# Pb2TeSe (P4mm): finding the strain along [001] under uniaxial stress that gives a chosen band gap

The task is to find the strain along [001] under uniaxial stress that gives Pb2TeSe (P4mm) a band gap of 0.374 eV, to within 0.009 eV. The band gap is calculated with PBEsol in Elk 10.4.9. A separate relaxation with r2SCAN supplied the crystal structures. Calculations can be run only at the settings -1, -0.5, 0, +0.5 and +1 %.

The search starts at 0 %, where the value is 0.474 eV.

The result lies above the target. A single run cannot reveal the trend, so the next run is at −0.5 %. The value there is 0.416 eV.

By a linear estimate, the target lies at about −0.86 %. The closest setting we can use is −1 %, which gives 0.373 eV.

The tolerance is satisfied. The search therefore ends.